I want the biaxial strain in the (0001) plane at which GaInN2 (P3m1) has a band gap of 1.183 eV, to within 0.010 eV. To find it, I run HSE06@PBE calculations in GPAW 26.7.0. Before these calculations, I relaxed the crystal structures with PBEsol. The settings available to me are 0, +1.5, +3 and +4.5 %, and nothing in between.

The first run, at 0 %, gives 1.265 eV. Starting from the extreme setting gave a value that is too high, so I move inward to +1.5 %. The result is 1.251 eV. The direction was right, the step too small, so I try +3 % further on, which gives 1.208 eV. From the last two points, a straight line gives roughly +3.9 %. The closest setting I can use is +4.5 %, and it gives 1.140 eV. Between the neighbouring settings +3 % and +4.5 % the result passes the target of 1.183 eV, but neither comes close enough. The nearest is +3 % at 1.208 eV. Interpolating linearly, I estimate the target would be reached at about +3.6 %.